This search covers 12 crystals of two elements. The goal is a maximum zone-centre phonon frequency without LO shift of 204.3 cm⁻¹ within 30.0 cm⁻¹, and candidates are calculated one after another using PET-MAD-S 1.6+D3(BJ) in UPET.

Previous calculations provide the bulk modulus for every candidate:

```json
[
  {"candidate": "B6Sb", "structure": "R-3m", "bulk modulus (GPa)": 179.45},
  {"candidate": "In2Te5", "structure": "Cmc2_1", "bulk modulus (GPa)": 19.05},
  {"candidate": "RbN3", "structure": "P4/mmm", "bulk modulus (GPa)": 21.68},
  {"candidate": "SnC", "structure": "zinc blende", "bulk modulus (GPa)": 137.56},
  {"candidate": "AlP", "structure": "zinc blende", "bulk modulus (GPa)": 82.09},
  {"candidate": "TiSe5", "structure": "Cmcm", "bulk modulus (GPa)": 27.55},
  {"candidate": "SnS2", "structure": "CdI2 type", "bulk modulus (GPa)": 39.80},
  {"candidate": "AlN", "structure": "wurtzite", "bulk modulus (GPa)": 198.61},
  {"candidate": "Sb2Te3", "structure": "R-3m", "bulk modulus (GPa)": 29.31},
  {"candidate": "GaSe", "structure": "R3m", "bulk modulus (GPa)": 32.80},
  {"candidate": "ZnO", "structure": "wurtzite", "bulk modulus (GPa)": 151.14},
  {"candidate": "AlSb", "structure": "zinc blende", "bulk modulus (GPa)": 52.20}
]
```

For crystals of two elements, previous results indicate that the maximum zone-centre phonon frequency without LO shift mostly rises with the bulk modulus: a higher bulk modulus tends to mean a higher maximum zone-centre phonon frequency without LO shift. The choice of candidate follows this trend.

First up is SnC, with a calculated maximum zone-centre phonon frequency without LO shift of 551.0 cm⁻¹. Too high. We move to a crystal with a lower bulk modulus, namely AlP (82.09 GPa), which gives 441.2 cm⁻¹. To bring the value down toward the target, we try a lower bulk modulus. AlSb, at 52.20 GPa, gives 310.5 cm⁻¹. A straight line through the last two results suggests a bulk modulus near 27.91 GPa. TiSe5, at 27.55 GPa, is the nearest remaining candidate and yields 334.9 cm⁻¹. TiSe5 did not follow the rule of thumb and moved the result away from the target. We continue, keeping in mind that bulk modulus is not the whole story. Since the value is too high, the next choice is In2Te5, whose bulk modulus of 19.05 GPa is lower. It yields 202.3 cm⁻¹. This is close enough to the target, and the search among the candidates ends here after five runs.